Target: a band gap of 1.622 eV (tolerance 0.010 eV) for Zn4TeSe2S (Cm), adjusted through the strain along [010] under uniaxial stress. Method: HSE06@PBE, GPAW. Atomic positions and cell parameters were taken from earlier relaxations with r2SCAN. The computed settings are restricted to -2.4, -1.2, 0, +1.2 and +2.4 %.

The search starts at 0 %, with a result of 1.767 eV. As the value is above the target and its dependence on the setting is not yet known, a further run was made at +2.4 %, yielding 1.865 eV. Drawing a straight line through the last two points places the target at about -3.6 %. The run at -2.4 %, the nearest available setting, gives 1.620 eV. With this result inside the tolerance, the search is complete. It required three runs.